Looking for the biaxial strain in the (001) plane that puts the volume per atom of ZrMo3Te5Se3 (Pm) at 23.672 Å³ to within 0.020 Å³, using PBE+D3(BJ) calculations in VASP. The available settings are limited to 0, +0.75, +1.5 and +2.25 %, and the answer must be sought among these.

Starting point 0 %, result 23.210 Å³. The value so far is too low. Since stretching a crystal usually gives it more volume, the next run uses +1.5 %, which gives 23.480 Å³.

The linear estimate says about +2.57 %. We ran the nearest available setting, +2.25 %, and got 23.677 Å³. Close enough to 23.672 Å³, so we're done.